Screening crystals of three elements for a target volume per atom

This search goes through 13 crystals of three elements to find one with a volume per atom of 19.63 Å³ within 0.70 Å³. The calculations use PBE+D3(BJ) in GPAW, one crystal at a time. Known values of the mean atomic mass for the candidates are collected in this table.

```
candidate  structure  mean atomic mass (u)
HgPb2I6         P3m1                152.93
Mo2TeS3         P3m1                 69.28
Hf3TeSe5          Cm                117.55
BaAgAs      P6_3/mmc                106.71
Cu2PI           P3m1                 71.24
As2TeC2        P-3m1                 60.29
HfPt2Se6       P-3m1                115.83
Pt2Se3S           Pm                109.86
Ga2InAs3       I-4m2                 79.84
LiSbS2        P4/mmm                 48.21
TaAsBr         P-6m2                111.93
CdPbTe2          R3m                143.70
PbBi4Te7       P-3m1                161.36
```

For crystals of three elements, previous results indicate that the volume per atom is mostly larger where the mean atomic mass is higher. This trend is used to choose candidates.

1. The search begins with HgPb2I6. Its calculated volume per atom is 39.70 Å³.
2. Since the value is too high, the next candidate is LiSbS2, with a lower mean atomic mass of 48.21 u. Its result is 19.28 Å³.

This crystal is the one sought, and the search ends with two runs in total.